Suppose we want a crystal with a bulk modulus of 79.00 GPa, give or take 7.00 GPa, among 11 crystals of three elements. We calculate the bulk modulus of the candidates one by one with PET-OMat-S, using UPET. The table below lists the mean nearest-neighbour distance for each candidate, taken from earlier calculations.

\begin{tabular}{lrr}
\hline
candidate & structure & mean nearest-neighbour distance (Å) \\
\hline
CuInS2 & I-42d & 2.3731 \\
BeHg2Te3 & Imm2 & 2.6025 \\
Ni3RuSi8 & C2/m & 2.3608 \\
Hf3Sn3N8 & R3 & 2.0571 \\
Al4NiRu3 & Im-3m & 2.5777 \\
NiIr3Si4 & R3 & 2.4219 \\
MnPtTe2 & P-3m1 & 2.8323 \\
In2TeS & R-3m & 2.9560 \\
TiMoN2 & P6\_3/mmc & 2.1509 \\
FeMoGe2 & P2\_1 & 2.4438 \\
Cu2AgSn & Ama2 & 2.6808 \\
\hline
\end{tabular}

For crystals of three elements, earlier results show that the mean nearest-neighbour distance and the bulk modulus mostly move in opposite directions, so that a larger mean nearest-neighbour distance goes with a lower bulk modulus. We used this trend to pick the next candidate. The calculation for In2TeS, the first candidate, gives 46.57 GPa. We need to bring the value up, so the next crystal should have a smaller mean nearest-neighbour distance. We pick MnPtTe2 (2.8323 Å) and get 80.06 GPa. This crystal is therefore the one we set out to find, with 79.00 GPa as the target, and no further candidates needed checking.